From a set of 10 crystals that contain copper, a crystal with a minimum direct gap of 2.48 eV, within 0.06 eV, is to be found. For this, LDA calculations in Quantum ESPRESSO are carried out on one candidate after another. Prior to these calculations, the structures had been relaxed with r2SCAN. The following table lists the candidates with their previously known mean atomic mass.

| candidate | structure | mean atomic mass (u) |
|---|---|---|
| AlCuO2 | P6_3/mmc | 30.6 |
| Cu2SiS3 | Cmc2_1 | 41.9 |
| AlCuSe2 | P6_3/mmc | 62.1 |
| CuAgS | Cmcm | 67.8 |
| Cu4SiGeS6 | P1 | 45.6 |
| VCu3O4 | I-42m | 38.2 |
| RbTiCuN2 | P-4m2 | 45.0 |
| Cs3CuGe4 | Pmmn | 94.1 |
| CuSeCN | P6_3mc | 42.1 |
| CuBSe2 | I-42d | 58.1 |

Earlier results for crystals that contain copper show that those with a higher mean atomic mass mostly have a smaller minimum direct gap. This guides the choice of candidates. The search starts with Cu4SiGeS6, for which the calculation gives 0.45 eV. Since the value falls short of the target, the next candidate should have a lower mean atomic mass. The calculation for AlCuO2, whose mean atomic mass is 30.6 u, gives 2.49 eV. With this result inside the tolerance, the search identifies this crystal as the one sought.